The task is to find the share of As replaced by P at which K2NaAlAs2 (Ibam) has a volume per atom of 27.5 Å³, to within 0.1 Å³. The calculations use PET-OMat-S in UPET. For this question, results exist at 0, 25, 50, 75 and 100 % only.

At 100 %, the starting point, the result is 25.8 Å³. Run one used an extreme setting and fell short of the target. With only one direction left to try, 50 % came next and gave 27.0 Å³. Drawing a straight line through the last two points gives about 29 % for the target. The nearest setting we can use is 25 %. It gives 27.5 Å³. This is close enough to 27.5 Å³ to stop, after three runs in total.